# Looking through crystals that contain aluminium for a suitable Debye temperature

This part looks for a crystal among 15 crystals that contain aluminium whose Debye temperature is 308.7 K, with a tolerance of 10.0 K. Candidates are calculated one after the other with PET-OMat-S, using UPET.

Each candidate's mean atomic mass is known in advance and appears in the table below.

| candidate | mean atomic mass (u) |
|---|---|
| Al3CoNiRh (Immm) | 50.2 |
| NbAl3Ni2 (P4/mmm) | 48.5 |
| YAl3Ga2N6 (Cm) | 32.8 |
| LiAlS2 (P3m1) | 24.5 |
| LaAl3Ni (I4mm) | 55.7 |
| Al2RhOs (Heusler) | 86.8 |
| TiAl2BiO6 (R3) | 40.7 |
| YMnAl (P4/nmm) | 56.9 |
| AlCuAg (half-Heusler) | 66.1 |
| Al3AsP2 (Imm2) | 36.3 |
| Al2GaAsN2 (I-4m2) | 37.8 |
| Al5Au4Sn3 (P-42m) | 106.6 |
| AlW3C2 (P6_3/mmc) | 100.4 |
| Li2MnAlO4 (Pmn2_1) | 20.0 |
| GaAlSb2 (P2/m) | 85.1 |

Among crystals that contain aluminium, the Debye temperature has mostly been found to decrease as the mean atomic mass becomes higher in earlier results, so this helped decide which candidate to try next.

The first calculation is for GaAlSb2 and gives 245.9 K. The result lies below the target, so AlCuAg is tried next, as its mean atomic mass is lower (66.1 u). It gives 124.6 K. Here the rule of thumb fails, because the result for AlCuAg moved away from the target. The mean atomic mass alone does not decide the outcome, so the search continues. Since the result is below the target, a crystal with a lower mean atomic mass is chosen next. This is YAl3Ga2N6, whose mean atomic mass is 32.8 u, and it gives 604.4 K. The last two results give a straight line. The target lies at a mean atomic mass of about 53.3 u. Of the candidates left, LaAl3Ni is closest (55.7 u). It gives 374.0 K. A linear estimate points to a mean atomic mass of about 62.2 u. Among the remaining crystals, YMnAl is closest (56.9 u). For it, 309.1 K is found. This matches the target of 308.7 K within the tolerance, so the search among the crystals ends here.